The question to be answered is at which share of Fe replaced by Cu the net spin moment per atom of Fe6NiPt (P-6m2) reaches 1.52 μB, within 0.09 μB. It is answered by calculations with r2SCAN in VASP 6.6.1. Only a limited set of settings is available for the calculations, namely 0, 33.3, 66.7 and 83.3 %.

The first run, at 66.7 %, gives 0.92 μB. A value below the target is obtained, and a second point is needed to see the trend. At 0 %, the result is 2.34 μB. If the last two points are joined by a straight line, the target is met at roughly 39 %. At 33.3 %, the nearest setting that can be used, the result is 1.58 μB. Since this lies within the tolerance, no further run is needed.

In the table that follows, the runs are reproduced in the sequence in which they were carried out.

| share replaced (%) | net moment per atom (μB) |
|---|---|
| 66.7 | 0.92 |
| 0 | 2.34 |
| 33.3 | 1.58 |